## Matching a target formation energy within crystals that contain niobium

Among 14 crystals that contain niobium, I want one whose formation energy is -0.41 eV/atom, within 0.10 eV/atom. I run PBE in GPAW, one candidate after another.

Earlier calculations give the mean nearest-neighbour distance of each candidate:

```
candidate,structure,mean nearest-neighbour distance (Å)
NbO2,rutile,2.03
NaNbO2,P3m1,2.17
Na3NbO8,I-42m,1.76
TaNbP2,Cm,2.54
ZrNbGe2,Immm,2.70
NbAl10W,P312,2.77
Sr2ScNbO6,P4/mmm,2.14
TiTaNb2Si4,Pmm2,2.60
TaNbO4,Cmmm,2.03
Nb4AsP3,P1,2.54
TiTaNbC3,P-3m1,2.21
YNbO4,P-4m2,2.09
Hf2TiNbN4,Pmn2_1,2.20
Ta3NbS10,P4mm,2.33
```

For crystals that contain niobium, I know from earlier results that the formation energy is mostly higher when the mean nearest-neighbour distance is larger. I pick candidates accordingly.

The first calculation, for TaNbP2, gives -1.00 eV/atom. That is below the target. Next is ZrNbGe2, with a larger mean nearest-neighbour distance of 2.70 Å. Result: -0.42 eV/atom. This crystal meets the target. Done after two runs.